# Matching a chosen minimum direct gap within a set of films that contain aluminium

The question here is which of 9 films that contain aluminium has a minimum direct gap of 0.807 eV, within 0.050 eV. We calculate the minimum direct gap one candidate at a time, with PBE in GPAW. The table below lists the mean nearest-neighbour distance of each candidate, taken from earlier calculations.

```
candidate	crystal structure	film	mean nearest-neighbour distance (Å)
AlAs(10-10)	wurtzite	7.0 Å	2.4288
AlGa2SbAs2(100)	I-4m2	4.2 Å	2.4726
Al2O3(0001)	R-3c	8.8 Å	1.8138
Al2GaSbAs2(100)	I-4m2	4.2 Å	2.4706
Al3BP4(010)	Cm	3.7 Å	2.1070
AlGa2Sb3(100)	I-4m2	8.8 Å	2.6776
Al2CS(11-20)	P3m1	6.9 Å	2.0010
AlCuTe2(110)	I-42d	6.5 Å	2.5838
AlGaS3(001)	C2/m	20.6 Å	2.3091
```

Earlier results for films that contain aluminium show that those with a larger mean nearest-neighbour distance mostly have a smaller minimum direct gap. This guides which candidate to try next.

1. To begin, we calculate Al3BP4(010) and obtain 1.923 eV.
2. That is too high, so we move to a crystal with a larger mean nearest-neighbour distance: AlGaS3(001), at 2.3091 Å. It gives 1.547 eV.
3. We need to come down, so we try AlGa2SbAs2(100), whose mean nearest-neighbour distance of 2.4726 Å is larger. The calculation gives 1.051 eV.
4. The last two results, joined by a straight line, point to a mean nearest-neighbour distance near 2.5530 Å. Running AlCuTe2(110), whose mean nearest-neighbour distance of 2.5838 Å is the nearest among those left, gives 0.423 eV.

Summary of the search: the results so far, together with the rule that steered it, place the wanted mean nearest-neighbour distance between 2.4726 Å and 2.5838 Å. None of the candidates left untried falls within those bounds, so the search ends with no match. The closest value came from AlGa2SbAs2(100), at 1.051 eV.